## Shear modulus among crystals of space group P3m1 that contain carbon

Using PET-OMat-S in UPET, the shear modulus of 10 crystals of space group P3m1 that contain carbon is calculated one candidate at a time until one lies within 5.00 GPa of 83.65 GPa.

The table below lists the formation energy of each candidate from earlier calculations.

```
candidate   formation energy (eV/atom)
CrFeCN                          0.0289
Hf2NbCN2                       −1.3736
TaW2MoCN3                      −0.4750
Zr2NbCN2                       −1.3462
Ta3NbC2                        −0.6038
Ti2CrSiC4                       0.0027
Nb2Cr2SiC3                     −0.2004
VGaSnC                          0.4384
HfNb3Mo2C3                     −0.4177
Zr2Si3C5                       −0.0730
```

Since earlier results for crystals of space group P3m1 that contain carbon mostly pair a higher formation energy with a lower shear modulus, the candidates are chosen accordingly.

1. Starting with Nb2Cr2SiC3, the result is 111.33 GPa.
2. Being above the target, this calls for a higher formation energy. CrFeCN, at 0.0289 eV/atom, gives 28.42 GPa.
3. A straight line through the last two results puts the target at a formation energy of about −0.1238 eV/atom. Of the remaining candidates, Zr2Si3C5 comes nearest (−0.0730 eV/atom) and gives 49.88 GPa.

The search produced no match. Its rule and the results obtained narrow the required formation energy to between −0.2004 eV/atom and −0.0730 eV/atom, and no candidate still untested lies in that range. Of the crystals computed, Nb2Cr2SiC3 gave the closest value, 111.33 GPa.